The task is to find the strain along [0001] under uniaxial stress at which Al2AsP (R3m) has a mean nearest-neighbour distance of 2.3944 Å, within 0.0020 Å, using LDA calculations in CP2K. The calculations can only be run at a fixed set of settings: -1.5, 0, +1.5 and +3 %.

The first run, at 0 %, gives 2.3741 Å.

The result so far is too low, and physics points the way: stretching a crystal usually moves its atoms apart. Moving accordingly to +1.5 % gives 2.3853 Å.

By a linear estimate from the last two runs, the target lies near +2.7 %. The run at +3 %, the nearest setting available, gives 2.3949 Å.

That meets the target: at +3 %, the value is 2.3949 Å, after three runs in all.

The table below lists every run described above, in the order in which it was made.

| strain (%) | mean nearest-neighbour distance (Å) |
|---|---|
| 0 | 2.3741 |
| 1.5 | 2.3853 |
| 3 | 2.3949 |